How to set the strain along the line at right angles to a shortest lattice vector under uniaxial stress so that PbBi2Se4 (single layer) reaches a chosen electron affinity

We want the strain along the line at right angles to a shortest lattice vector under uniaxial stress at which PbBi2Se4 (single layer) has an electron affinity of 5.100 eV, give or take 0.009 eV. The runs below use r2SCAN in GPAW 26.7.0. The settings available are 0, +1, +2 and +3 %. No other values can be run.

The run at 0 % is the starting point, and it yields 4.984 eV. Since the opening run sat at an extreme of the available settings and fell short, there is only one direction left to go. The next choice is therefore +1 %, which gives 5.037 eV. Fitting a straight line to the last two runs suggests +2.2 %. The closest setting on offer is +2 %, and the result is 5.094 eV. The result is within the tolerance around the target, which ends the search after three runs.